# Finding the strain along [001] under uniaxial stress at which PdPt3Si2Ge2 (Pm) reaches a target volume per atom

Calculations with r2SCAN in GPAW 26.7.0 are used to determine the strain along [001] under uniaxial stress at which the volume per atom of PdPt3Si2Ge2 (Pm) equals 15.801 Å³, within a tolerance of 0.006 Å³. The setup permits calculations at -0.8, 0, +0.8 and +1.6 %, and no other values can be chosen.

The first run, at 0 %, gives 15.762 Å³. The value obtained so far is too low. Since stretching a crystal usually gives it more volume, the next run uses +1.6 %, which gives 15.842 Å³.

From the last two runs, a linear estimate gives about +0.78 %. The next run is made at +0.8 %, the setting closest to it, with the result 15.801 Å³. The result falls within the tolerance, and the search stops after three runs.